**A target band gap among crystals that contain sodium**

This search runs through 13 crystals that contain sodium, one calculation at a time, until one has a band gap of 0.683 eV, within 0.100 eV. All calculations use PBE in CP2K.

The mean atomic mass of every candidate is already known and is listed in the table below.

| candidate | structure | mean atomic mass (u) |
|---|---|---|
| NaSrP | P-62m | 47.19 |
| Na2LiSbI6 | P4/m | 93.61 |
| NaNbN2 | R-3m | 35.98 |
| NaTaS2O | P4/mmm | 56.81 |
| Na2OsO4 | P-62m | 42.89 |
| NaLi2H3 | P-3m1 | 6.65 |
| Na3VH6O7 | R3 | 14.00 |
| NaScO2 | R-3m | 24.99 |
| NaCrSe2 | C2/m | 58.23 |
| NaLi3O2 | Pn-3m | 12.63 |
| NaSb | P2_1/c | 72.38 |
| NaTaO3 | Pnma | 50.39 |
| NaCuO | I4/mmm | 34.18 |

In earlier results for crystals that contain sodium, the mean atomic mass and the band gap have mostly moved in opposite directions, so that a higher mean atomic mass meant a smaller band gap. The search follows this trend.

1. The first candidate is Na3VH6O7, whose band gap comes out at 3.912 eV.
2. This is too high, so the next candidate should have a higher mean atomic mass: NaSb, with 72.38 u. It gives 0.348 eV.
3. A straight line through the last two results puts the target at a mean atomic mass of about 66.89 u. Of the candidates left, NaCrSe2 comes nearest (58.23 u), and it gives 0.656 eV.

The target of 0.683 eV has now been reached closely enough, and this crystal ends the search after three runs.